Goal: find, among 10 crystals of two elements, a crystal with a Debye temperature of 548 K, within 20 K. We run r2SCAN in VASP on one candidate at a time.

For guidance, this is the known mean atomic mass of each candidate:

```
candidate    structure  mean atomic mass (u)
CdAg           WC type                 110.1
InC          rock salt                  63.4
OsO3         ReO3 type                  59.6
TlAs       zinc blende                 139.7
Cu5Ag3          I4/mmm                  80.2
Si3Pb             Fmm2                  72.9
PdPt            P4/mmm                 150.8
ReO3         ReO3 type                  58.6
KB6              Pm-3m                  14.9
FeSi             P2_13                  42.0
```

In crystals of two elements, the trend from earlier results is that the Debye temperature is mostly lower where the mean atomic mass is higher. We'll let that guide the choice. Our first calculation is for Cu5Ag3, and it gives 299 K. Since the result is below the target, we pick FeSi with its lower mean atomic mass of 42.0 u. That gives 758 K. A straight line through the last two results puts the target at a mean atomic mass of about 59.5 u. The closest remaining candidate is OsO3, at 59.6 u, and it gives 571 K. Fitting a straight line through the last two results, we'd want a mean atomic mass of roughly 61.8 u. InC comes closest among the rest at 63.4 u. It gives 402 K. Think of it as a window on mean atomic mass, from 59.6 u up to 63.4 u. The results so far, together with the rule behind the search, say the crystal for 548 K belongs in there. No candidate we still have untried is inside the window. OsO3 is the closest, with 571 K.